In this example we had 11 crystals of space group C222 and wanted to find one with a formation energy of −0.536 eV/atom, within 0.100 eV/atom. We calculated the formation energy with r2SCAN in VASP 6.6.1, one candidate at a time. We already had the mean atomic mass of all candidates, as shown in the table below.

```
candidate     mean atomic mass (u)
In8AuSb                      123.7
Ti2TaCo6                      70.0
Al6SbAs4P                     51.2
Si2GeO6                       25.0
HfTi2VSi4Ge4                  60.7
TiTaV2Si8                     46.3
ZrHfNb2O8                     48.6
In4Cu2AsPSe4                  84.0
AlGa5Sb6                      92.2
ZrV2Si6                       40.2
HfSn3O8                       55.2
```

Our choice was guided by earlier results for crystals of space group C222. In those, a higher mean atomic mass had mostly come with a higher formation energy. We began with In8AuSb and obtained a formation energy of −0.089 eV/atom. This was too high, so next we chose a crystal with a lower mean atomic mass: AlGa5Sb6, whose mean atomic mass is 92.2 u. It gave −0.235 eV/atom. Using a linear estimate from the last two results, we expected the target at a mean atomic mass of about 27.3 u. Among the remaining candidates, Si2GeO6 was nearest, at 25.0 u. It gave −2.599 eV/atom. A straight line through the last two results gave about 83.6 u for the mean atomic mass we needed. The closest candidate still available was In4Cu2AsPSe4, at 84.0 u, and it gave −0.495 eV/atom. Since this matched the target of −0.536 eV/atom closely enough, we had found the crystal we wanted.